# Selecting from crystals that contain calcium by their band gaps

This section searches 12 crystals that contain calcium for a crystal with a band gap of 2.61 eV, to within 0.10 eV. Each candidate in turn is calculated in VASP with PBEsol.

Values of the mean nearest-neighbour distance, known from earlier calculations, are available for all candidates and are gathered below.

| candidate | structure | mean nearest-neighbour distance (Å) |
|---|---|---|
| Ca2AuN | Cmcm | 2.496 |
| CaNbO3 | cubic perovskite | 2.173 |
| Ca2AsBr | R-3m | 2.945 |
| CaTiO3 | Pnma | 2.027 |
| CaAu2SiS4 | I222 | 2.274 |
| CaSeO4 | F-43m | 1.889 |
| CaCdPb | P-62m | 3.075 |
| CaMg3Se4 | Pm-3m | 2.788 |
| Ca2Y2As2C | P-6m2 | 2.659 |
| Ca2MgCdI2N2 | Cmm2 | 2.344 |
| CaGaAsO | P6_3mc | 2.127 |
| Ca3Ti2SnO9 | Cmmm | 2.050 |

Earlier results for crystals that contain calcium show that those with a larger mean nearest-neighbour distance mostly have a smaller band gap. This trend guides the choice of candidates.

A first calculation, for CaTiO3, yields a band gap of 2.40 eV. The result lies below the target. The next candidate therefore has a smaller mean nearest-neighbour distance, namely CaSeO4 at 1.889 Å, and gives 2.62 eV. That matches the target of 2.61 eV within the tolerance, so this is the crystal that was looked for.